### Ti2AlGa (P4/mmm): volume per atom controlled by strain along [110] under uniaxial stress

At which strain along [110] under uniaxial stress does Ti2AlGa (P4/mmm) attain a volume per atom of 16.07 Å³, to within 0.01 Å³? This was determined from MACE-MPA-0 calculations performed with MACE. Calculations are available only at the following settings: 0, +1.5, +3 and +4.5 %.

An initial calculation at +4.5 % yields 16.17 Å³. Because stretching a crystal usually gives it more volume, a value that is too high indicates on which side the target lies. The next run was therefore made at +3 % and yielded 16.07 Å³. With the target of 16.07 Å³ reproduced within the tolerance, the search is complete.